Finding the strain along [111] under uniaxial stress that gives Ge (diamond) a chosen volume per atom

We want to find the strain along [111] under uniaxial stress at which Ge (diamond) has a volume per atom of 22.58 Å³, give or take 0.02 Å³. To get there we run PBEsol calculations in Quantum ESPRESSO. Keep in mind that runs are possible only at -1.6, -0.8, 0, +0.8 and +1.6 %, and at no other setting.

Starting at 0 %, we get 22.80 Å³.

Here the physics tells us where to go: stretching a crystal usually gives it more volume. Our value is too high, so we step to −0.8 % and get 22.69 Å³.

The linear estimate from the last two runs is about −1.60 %. We take −1.6 %, the nearest setting we have, which gives 22.58 Å³.

This result is close enough to the target of 22.58 Å³, which ends the search.